At which biaxial strain in the (001) plane does the mean nearest-neighbour distance of SiGe4Sn3 (P-43m) reach 2.530 Å, within 0.001 Å? Calculations with PET-MAD-S 1.6 in UPET answer this. The possible settings are -0.8, 0, +0.8 and +1.6 %. Values between them were not calculated.

The first run, at 0 %, gives 2.522 Å.

So far the value was too low. The search moved to +0.8 % because stretching a crystal usually moves its atoms apart. This run gave 2.530 Å. At +0.8 %, the result of 2.530 Å meets the target of 2.530 Å. The search ends after two runs.